We search 10 crystals of space group I4_1/a for one with an entropy at 298 K of 35.8 J/(K·mol of atoms). A deviation of up to 0.5 J/(K·mol of atoms) is accepted. Each candidate is calculated in turn with PBEsol in VASP 6.6.1. We already have the mean nearest-neighbour distance of each candidate from earlier calculations. The values are as follows.

| candidate | mean nearest-neighbour distance (Å) |
|---|---|
| CaSeO4 | 1.7943 |
| BiVO4 | 1.8435 |
| KTcO4 | 1.8901 |
| LaAsO4 | 1.8457 |
| SrWS4 | 2.3373 |
| SnSiO4 | 1.7356 |
| MoPbO4 | 1.9151 |
| NaIO4 | 1.9140 |
| HfSiO4 | 1.7370 |
| BiAsO4 | 1.8386 |

Earlier results for crystals of space group I4_1/a show a pattern. Those with a larger mean nearest-neighbour distance mostly have a higher entropy at 298 K. This guides our choice among them.

The first crystal tried is CaSeO4. The result is 19.1 J/(K·mol of atoms). This result is too low. A crystal with a larger mean nearest-neighbour distance is tried next. That is SrWS4, with a mean nearest-neighbour distance of 2.3373 Å. It gives 36.1 J/(K·mol of atoms). The value meets the target of 35.8 J/(K·mol of atoms). The search ends with this crystal.